I am looking for a crystal among 10 crystals of space group I-4m2 whose band gap is 3.017 eV, within 0.100 eV. Each candidate is calculated in turn with LDA in GPAW. All structures had first been relaxed using PBE.

The mean atomic mass of each candidate is already known and is listed below.

| candidate | mean atomic mass (u) |
|---|---|
| ZrNbSi2O8 | 30.7 |
| GeBi2Te4 | 143.0 |
| HfTiO4 | 48.4 |
| Cd2PbSe2S | 103.7 |
| InGeBiTe4 | 129.5 |
| MgCd2Se2S | 73.2 |
| NbAlSi2O8 | 25.3 |
| HfSi2GeO8 | 36.3 |
| Al2GaSbAs2 | 65.9 |
| ZrHfO4 | 55.6 |

The choice is guided by earlier results for crystals of space group I-4m2. In these, crystals with a higher mean atomic mass mostly have a smaller band gap.

First candidate: HfTiO4, with a band gap of 2.166 eV.

Since the value is too low, a lower mean atomic mass is needed. NbAlSi2O8 has 25.3 u and gives 3.018 eV.

The search is complete after two runs, since this crystal is the one that was looked for.